Which of 11 crystals that contain barium has a volume per atom of 13.2 Å³, within 0.2 Å³, was determined by calculating the volume per atom of the candidates one by one with SevenNet-l3i5+D3(BJ) in SevenNet 0.13.0.

The candidates are listed below together with their known mean atomic mass.

```
candidate          mean atomic mass (u)
BaZrHfPbO6 (Pmmm)                 71.02
BaSrTiSnO6 (I-4)                  48.75
Ba2SnPbO6 (Fm-3m)                 69.66
BaSrZr2O6 (Amm2)                  50.34
Ba2ZrTiO6 (Amm2)                  50.97
Ba2SnPbF8 (P4mm)                  62.71
Ba2ZrPbO6 (I4/m)                  66.91
BaAl2SnO6 (R32)                   40.60
BaTi2PbO6 (P4mm)                  53.63
Ba2SrTi3O9 (Pmm2)                 43.32
BaTiAl2O6 (R32)                   33.52
```

Earlier results for crystals that contain barium show that those with a higher mean atomic mass mostly have a larger volume per atom. This trend was used to guide the choice of candidates.

1. The first candidate was BaSrZr2O6, for which a volume per atom of 14.9 Å³ was obtained.
2. This result is too high, so a crystal with a lower mean atomic mass was chosen next: BaAl2SnO6, whose mean atomic mass is 40.60 u. It gave 11.2 Å³.
3. A straight line through the last two results put the target at a mean atomic mass of about 45.86 u. Of the candidates left, Ba2SrTi3O9 came nearest, at 43.32 u, and gave 12.7 Å³.
4. The value being below the target, the next candidate was BaSrTiSnO6, which has a higher mean atomic mass (48.75 u). It gave 13.2 Å³.

Agreement within the tolerance was thereby obtained, and the search among the crystals was ended after four runs.